The question is at what biaxial strain in the (10-10) plane the mean nearest-neighbour distance of NbMo3N4 (P-6m2) reaches 2.148 Å, to within 0.001 Å. It is answered by calculations with PBEsol in VASP. The set-up allows -2, -1, 0, +1 and +2 % only, so any answer has to come from one of these.

At 0 % the calculation returns 2.160 Å. Current result too high. Physically, stretching a crystal usually moves its atoms apart. That points towards -1 %, which returns 2.148 Å. That meets the target: -1 %, with 2.148 Å, after two runs in all.